Which of 13 crystals that contain gallium has a bulk modulus of 86 GPa, within 5 GPa? The bulk modulus is calculated for one candidate at a time, with SevenNet-l3i5 in SevenNet 0.13.0. Earlier calculations give the mean nearest-neighbour distance of each candidate. The table lists them.

```
candidate	structure	mean nearest-neighbour distance (Å)
AlGaInN3	P3m1	1.96
Ti4TaAlGa4	C2/m	2.79
Sc2AlGaAs4	Amm2	2.55
AlGa2In2As4P	Cm	2.49
AlGa4SbP4	Cm	2.41
Al5GaN6	P31m	1.91
Sc3GaO6	R-3	2.05
Ga5AsP4	Imm2	2.39
AlGa6As5P2	Cm	2.43
GaIn5As5P	Cm	2.59
YAl2GaO6	R3	1.94
AlGa3PN3	Pm	1.99
AlGa4SbAs3P	Cm	2.47
```

For crystals that contain gallium, those with a larger mean nearest-neighbour distance mostly have a lower bulk modulus. This guides the choice.

We begin with Al5GaN6 and get 192 GPa. The value is too high. A larger mean nearest-neighbour distance should help, so we try GaIn5As5P (2.59 Å). It gives 51 GPa. Draw a straight line through the last two results. It meets the target at a mean nearest-neighbour distance of about 2.42 Å. So we try AlGa4SbP4, whose mean nearest-neighbour distance is 2.41 Å. It gives 67 GPa. The value is too low. A smaller mean nearest-neighbour distance should help, so we try Ga5AsP4 (2.39 Å). It gives 70 GPa. That is too low. So a crystal with a smaller mean nearest-neighbour distance is next: Sc3GaO6, with 2.05 Å. It gives 142 GPa. Result: no crystal found. The runs so far and the search rule place the mean nearest-neighbour distance between 2.05 Å and 2.39 Å. No untried candidate lies in that range. The closest value came from Ga5AsP4, with 70 GPa.